Searching crystals of space group P3m1 for a target effective electron mass

Which of 12 crystals of space group P3m1 has an effective electron mass of 0.38 mₑ, within 0.01 mₑ? We calculate the effective electron mass for one candidate at a time, with HSE06 in VASP. Here is the minimum direct gap of each candidate, as known from earlier calculations.

| candidate | minimum direct gap (eV) |
|---|---|
| GaAlAs2 | 1.68 |
| InAlSb2 | 1.08 |
| MgBeHg2Te4 | 0.99 |
| GaAlP2 | 2.44 |
| Mg2ZnCdO4 | 2.27 |
| Al2Ga4As3P3 | 1.85 |
| HgPbSeS | 1.33 |
| MgCdS2 | 3.04 |
| CaMg2AsP | 2.81 |
| GeSiC2 | 4.29 |
| AlAgS2 | 2.96 |
| GaAlSb2 | 0.92 |

The choice follows a trend from earlier results for crystals of space group P3m1: a larger minimum direct gap mostly comes with a larger effective electron mass. The first candidate is MgCdS2. Its effective electron mass comes out as 0.22 mₑ. Too low. GeSiC2 has a larger minimum direct gap, 4.29 eV. Its result is 0.38 mₑ. So this crystal is the one we want. The search ends.